# Finding the pressure that gives NiAs (NiAs type) its target basal-plane Drude plasma energy

For NiAs (NiAs type), we are looking for the pressure that gives a basal-plane Drude plasma energy of 6.91 eV within 0.02 eV. Each run is a PBEsol calculation in the unnamed plane-wave code. Runs are only possible at 0, 5, 10 and 15 GPa.

We started at 0 GPa and got 6.45 eV.

A value that is too low from the very end of the range narrows things down to one side. Our next run therefore used 5 GPa, and it returned 6.56 eV.

The last step helped but did not reach the target, so we continued to 10 GPa. The result is 6.76 eV.

From the last two points, a straight line hits the target at roughly 13.8 GPa. The closest setting on offer is 15 GPa, with a result of 6.90 eV.

This is close enough to the target of 6.91 eV, and we stop after four runs.

The table below lists every run described above, in the order in which it was done.

| pressure (GPa) | basal-plane Drude plasma energy (eV) |
|---|---|
| 0 | 6.45 |
| 5 | 6.56 |
| 10 | 6.76 |
| 15 | 6.90 |